Among 11 crystals that contain silver, we look for a maximum zone-centre phonon frequency without LO shift of 139 cm⁻¹ within 8 cm⁻¹, running PBE+D3 calculations in SIESTA for one candidate at a time. The table shows the volume per atom of every candidate, taken from earlier calculations.

```json
[
  {"candidate": "InAgTeS (I2_12_12_1)", "volume per atom (Å³)": 28.62},
  {"candidate": "LiAgCl2 (R-3m)", "volume per atom (Å³)": 19.24},
  {"candidate": "Ag2BrCl (P4/nmm)", "volume per atom (Å³)": 22.65},
  {"candidate": "Ag2BrF (P4/nmm)", "volume per atom (Å³)": 20.16},
  {"candidate": "NaAgBrCl (R3m)", "volume per atom (Å³)": 23.78},
  {"candidate": "InAgI4 (P2/m)", "volume per atom (Å³)": 36.19},
  {"candidate": "Cs2AgSbI6 (P4/mmm)", "volume per atom (Å³)": 44.72},
  {"candidate": "LiAgO (I4/mmm)", "volume per atom (Å³)": 13.33},
  {"candidate": "Na2Ag2TeSe (P4mm)", "volume per atom (Å³)": 23.40},
  {"candidate": "CsAgF2 (P4/mmm)", "volume per atom (Å³)": 21.90},
  {"candidate": "Li2Ag2TeSe (P4mm)", "volume per atom (Å³)": 19.95}
]
```

Earlier results for crystals that contain silver show that those with a larger volume per atom mostly have a lower maximum zone-centre phonon frequency without LO shift, and this guides the choice.

The search begins with InAgTeS. Its maximum zone-centre phonon frequency without LO shift is 287 cm⁻¹. The result is too high, so we move to a crystal with a larger volume per atom: InAgI4, with 36.19 Å³. It gives 153 cm⁻¹. We are above the target and move to a larger volume per atom: Cs2AgSbI6, at 44.72 Å³, yields 129 cm⁻¹. After three runs, the search stops here. The results point to a volume per atom between 36.19 Å³ and 44.72 Å³ for the wanted crystal, yet no untried candidate lies in that interval. The nearest value comes from Cs2AgSbI6, with 129 cm⁻¹.